## Na4SiGeO6 (Cm): setting the volume per atom by varying the share of O replaced by S

A volume per atom of 23.42 Å³, within 0.60 Å³, is targeted for Na4SiGeO6 (Cm) by varying the share of O replaced by S. All runs were made in the unnamed plane-wave code with PBE. Only a fixed set of settings can be used for the runs, namely 0, 16.7, 66.7, 83.3 and 100 %.

The first run, at 100 %, gives 25.18 Å³.

A result that is too high at the edge of the range leaves only one direction open. Accordingly, 83.3 % was chosen next, giving 23.25 Å³. The result is close enough to the target of 23.42 Å³, and two runs were needed in total.